## Finding the pressure that gives MnI2 (CdI2 type) a set band gap

Using rev-vdW-DF2 in VASP, we searched for the pressure giving a band gap of 0.34 eV for MnI2 (CdI2 type), to within 0.03 eV. Only the settings 0, 2, 4 and 6 GPa were accessible to the calculations.

A first run at 4 GPa gave 0.44 eV. Too high, with no direction known from one run: the next run was at 2 GPa and gave 0.63 eV.

Since the step had gone in the wrong direction, we tried 6 GPa on the other side and obtained 0.27 eV. No setting met the tolerance. The target of 0.34 eV lay between the results for 4 GPa and 6 GPa, which are neighbouring settings, but neither was close enough. The closest was 6 GPa, at 0.27 eV, and a straight line between the two results reached the target at about 5.2 GPa.